Tuning the density of Si3GeO8 (C2) by biaxial strain in the (001) plane

This search aimed to find the biaxial strain in the (001) plane that brings the density of Si3GeO8 (C2) to 2.60 g/cm³, within 0.01 g/cm³. All runs used PBE in Quantum ESPRESSO. Calculations could be set up at -1, -0.5, 0, +0.5 and +1 % and at no other settings.

Starting at 0 %, we obtained 2.58 g/cm³. Because stretching a crystal usually lowers its density and the last result was too low, the next setting followed directly: -1 %. Its run gave 2.63 g/cm³. A straight line through the last two runs reached the target at about -0.40 %. The nearest available setting was -0.5 %, which gave 2.61 g/cm³. This was within the tolerance, so the search ended after three runs.